## Target surface energy within films with (11-20) faces that contain platinum

Which of 8 films with (11-20) faces that contain platinum has a surface energy of 2.4 J/m² within 0.1 J/m²? Surface energy is calculated one candidate at a time with PBEsol in the unnamed plane-wave code. From previous calculations, the candidates have the following mean nearest-neighbour distances:

```
candidate,crystal structure,film,mean nearest-neighbour distance (Å)
SrZnGaPt(11-20),R3m,10.9 Å,2.654
Al4CuPt(11-20),R-3m,4.1 Å,2.449
AgPtBi2(11-20),P-3m1,8.9 Å,2.760
Co2Ni2Pt(11-20),R3m,3.9 Å,2.347
Sc4GaPt3(11-20),R-3m,9.3 Å,2.708
BaZnGaPt(11-20),R3m,4.4 Å,2.664
MnFeNiPt(11-20),R3m,4.0 Å,2.443
Ni4PdPt2(11-20),R3m,6.6 Å,2.432
```

The search is guided by earlier results for films with (11-20) faces that contain platinum: where the mean nearest-neighbour distance is larger, the surface energy is mostly lower.

Al4CuPt(11-20) first. Its surface energy comes out as 1.5 J/m².

Below the target, so a smaller mean nearest-neighbour distance is tried next. Co2Ni2Pt(11-20), at 2.347 Å, gives 2.5 J/m².

This crystal is the one looked for, and the search ends here.